**Which biaxial strain in the (100) plane gives the wanted volume per atom for AgAuTe4 (P2/c)**

I want the biaxial strain in the (100) plane at which the volume per atom of AgAuTe4 (P2/c) reaches 25.84 Å³, within 0.10 Å³. I calculate it with PBEsol in VASP. Only -4.5, -3, -1.5 and 0 % can be computed, so I stay with those.

First run, at 0 %: 26.89 Å³. Current result: too high. Because stretching a crystal usually gives it more volume, the next setting is -3 %. It gives 25.85 Å³. That meets the target of 25.84 Å³, and I end the search.